## Among crystals that contain lanthanum, one with the right effective hole mass

The search covers 11 crystals that contain lanthanum, looking for one with an effective hole mass of 0.9 mₑ, within 0.1 mₑ. Each candidate is calculated separately with SCAN in VASP 6.6.1. Before these calculations, the crystal structures were relaxed with r2SCAN.

Earlier calculations supply one number per candidate, the band gap:

| candidate | band gap (eV) |
|---|---|
| LaScB2Se6 (R-3) | 1.83 |
| LaYSc2O6 (P4/mmm) | 3.02 |
| LaTiAlPbO6 (P4_2/mmc) | 2.55 |
| LaZrNO2 (I2_12_12_1) | 2.66 |
| LaYNb2O8 (P2) | 3.80 |
| LaScB2O6 (R-3) | 5.32 |
| LaSc3O6 (Imm2) | 4.14 |
| LaScB2Te6 (R-3) | 1.08 |
| LaHfNO2 (I2_12_12_1) | 2.84 |
| KLaHf2O6 (Amm2) | 4.03 |
| LaGeNO2 (I2_12_12_1) | 0.36 |

A pattern from earlier results for crystals that contain lanthanum helps here: those whose band gap is larger mostly have an effective hole mass that is larger.

First up is LaHfNO2, which gives 1.2 mₑ.

The value is above the target, so the next choice is LaScB2Se6, with a smaller band gap of 1.83 eV, and it gives 0.6 mₑ.

The last two results, taken along a straight line, suggest a band gap of about 2.33 eV. Among the remaining candidates, LaTiAlPbO6 with 2.55 eV lies closest. Its result is 0.9 mₑ.

That matches the target of 0.9 mₑ within the tolerance, so the search ends with this crystal.